### A search among crystals of three elements for a chosen maximum zone-centre phonon frequency without LO shift

In this section, 10 crystals of three elements were searched for one with a maximum zone-centre phonon frequency without LO shift of 245.6 cm⁻¹ to within 30.0 cm⁻¹. The runs were made one after another with SevenNet-l3i5 in SevenNet. Before the search, the mean atomic mass of every candidate was available. These values are listed in the table that follows.

| candidate | mean atomic mass (u) |
|---|---|
| WSi3O8 (Immm) | 33.01 |
| AlCu2Ir (Cmmm) | 86.57 |
| AlGa6Sb7 (R3) | 92.69 |
| Al4As3P (Pmm2) | 45.46 |
| YGaSi (P-62m) | 62.24 |
| Sn4Se7S (C2) | 88.31 |
| Cr2CoPb (Heusler) | 92.53 |
| HfCoSi (half-Heusler) | 88.50 |
| HfTi2O6 (C222) | 41.14 |
| ScInN2 (P4/mmm) | 46.95 |

Earlier results for crystals of three elements had shown that those with a higher mean atomic mass mostly had a lower maximum zone-centre phonon frequency without LO shift, and this guided the choice.

The first crystal calculated was Sn4Se7S. Its maximum zone-centre phonon frequency without LO shift came out at 309.4 cm⁻¹.

As the value was above the target, AlGa6Sb7 was calculated next, having a higher mean atomic mass, 92.69 u. It gave 260.9 cm⁻¹.

This crystal was therefore the one sought, and the search ended after two runs.